## The surface energy of CdS (rock salt) versus the thickness of a film with (110) faces, and where it meets the target

Using PET-MAD-S 1.6 in UPET 0.3.1, I searched for the thickness of a film with (110) faces at which CdS (rock salt) has a surface energy of 0.805 J/m², within 0.002 J/m². Runs were only possible at 5.7, 9.5, 13.4 and 17.2 Å, so the answer is limited to those points.

I began at 9.5 Å and got 0.830 J/m². To see which way to go from a value that is too high, a second run at 13.4 Å is needed. It gives 0.809 J/m². That moved the right way but not far enough, so the next run is at 17.2 Å, further on. It gives 0.804 J/m². Close enough: the result is within tolerance, and three runs were needed in total.